Searching among crystals of space group P3m1 for a prescribed volume per atom

Which of 9 crystals of space group P3m1 has a volume per atom of 19.13 Å³, within 0.40 Å³? We calculate the volume per atom one candidate at a time with rev-vdW-DF2 in Quantum ESPRESSO. The table lists each candidate with its known mean atomic mass.

| candidate | mean atomic mass (u) |
|---|---|
| Ti2Ge2SnC | 61.95 |
| GaGe2BiTe5 | 118.00 |
| TiWMo2Te8 | 120.37 |
| Ti2PtTe4Se2 | 106.57 |
| Ta3Ge2Pb3C4 | 113.15 |
| MoSn3Te4Se4 | 106.53 |
| ScGe2BiTe5 | 115.24 |
| HfSnSeS3 | 78.73 |
| Si4Ge3Pb2C3 | 65.06 |

For crystals of space group P3m1, a larger volume per atom has mostly been found together with a higher mean atomic mass, and the selection relies on this.

1. We start with ScGe2BiTe5, which gives 29.69 Å³.
2. To lower the result, the search moves to a lower mean atomic mass with Ti2Ge2SnC (61.95 u), which gives 18.92 Å³.

After two runs, this crystal is identified as the one sought.